The study searches 13 crystals of space group Imm2 for one with a mean nearest-neighbour distance of 2.7730 Å, within 0.0300 Å. We compute the mean nearest-neighbour distance for one candidate after another, using SevenNet-0 in SevenNet. Each candidate comes with a known mean atomic mass, listed below.

```
candidate   mean atomic mass (u)
KYCuO3                        40
Si3GeSn2                      66
ZrTi2NbO8                     34
Al2In3Sb5                    101
Pt3Ru                        172
Zn4Cd3O7                      51
GaIn4Sb5                     114
P3N5                          20
GaIn2P3                       65
GaIn2Sb3                     111
TaNb5N6                       61
Na3LiZn2S4                    33
ZrHfWN3                       83
```

Among crystals of space group Imm2, a higher mean atomic mass mostly goes with a larger mean nearest-neighbour distance, according to earlier results. The search uses this to pick the next candidate. The search starts with ZrTi2NbO8 and yields 1.9856 Å. The result falls short of the target. We therefore pick GaIn4Sb5, whose mean atomic mass is higher at 114 u, and obtain 2.8059 Å. A linear estimate from the last two results suggests a mean atomic mass of about 111 u. Among those left, GaIn2Sb3 is nearest, at 111 u. Its result is 2.7635 Å. That matches the target of 2.7730 Å, and the search stops after three runs.